Finding the biaxial strain in the (001) plane that sets the effective electron mass of TaNbO5 (Pmn2_1)

The goal is an effective electron mass of 0.459 mₑ for TaNbO5 (Pmn2_1), within 0.009 mₑ. We vary the biaxial strain in the (001) plane and calculate with LDA in VASP. Calculations are available only at -3, -1.5, 0, +1.5 and +3 %.

At +1.5 %, the result is 0.551 mₑ. This exceeds the target. A single run gives no direction. At +3 %, the result is 0.636 mₑ.

Drawing a straight line through the last two results points to about -0.1 %. At the nearest setting, 0 %, the result is 0.490 mₑ. The last step went the right way but not far enough. The next run, at -1.5 %, gives 0.456 mₑ. It matches the target of 0.459 mₑ within the tolerance. No further runs are needed.